Screening crystals that contain magnesium by band gap

The question here is which of 10 crystals that contain magnesium has a band gap of 3.2 eV, within 0.1 eV. We calculate the band gap for one candidate at a time, using PBE in FLEUR. Structural relaxation was done beforehand with r2SCAN. Below are the candidates together with their known mean atomic mass.

| candidate | mean atomic mass (u) |
|---|---|
| Mg2Si (antifluorite) | 25.6 |
| La2MgInAg4 (P4/mmm) | 106.1 |
| CaMg3F8 (Pm-3m) | 22.1 |
| MgAl2 (Cmcm) | 26.1 |
| MgAlMo4 (C2/m) | 72.5 |
| Mg2ZnO3 (P-3m1) | 27.0 |
| MgCdAg2 (Heusler) | 88.1 |
| MgCd2S3 (P6_3mc) | 57.6 |
| MgSe (zinc blende) | 51.6 |
| MgCdHgSe3 (P3m1) | 95.7 |

In crystals that contain magnesium, as earlier results show, the band gap mostly decreases as the mean atomic mass becomes higher. This served as our guide in the search.

Our first candidate, MgCdAg2, gives a band gap of 0.0 eV. The last result falls short, so we go to MgSe, where the mean atomic mass is lower (51.6 u). The calculation gives 2.7 eV. Too low, so we move to a lower mean atomic mass. The candidate Mg2ZnO3 has 27.0 u and gives 3.2 eV. Since this crystal meets the target, we stop here.